The task was to find the biaxial strain in the (001) plane that brought the minimum direct gap of Al4SbAs2P (Pm) to 0.44 eV, within 0.02 eV. Each run was a PBEsol calculation done in GPAW 26.7.0. We restricted ourselves to -3, -2, -1 and 0 %, because no calculations could be carried out at any other setting.

We began with a run at 0 %, which gave 0.65 eV. We had started at one end of the range, and the result there was already too high. Because no setting lay further out on that side, the search could only continue in the other direction. The next run used -1 % and returned 0.56 eV.

From the last two points, a straight line gave about -2.3 % for the target. The nearest available setting was -2 %. It gave 0.44 eV. That result fell within the tolerance of the target, and we ended the search after three runs.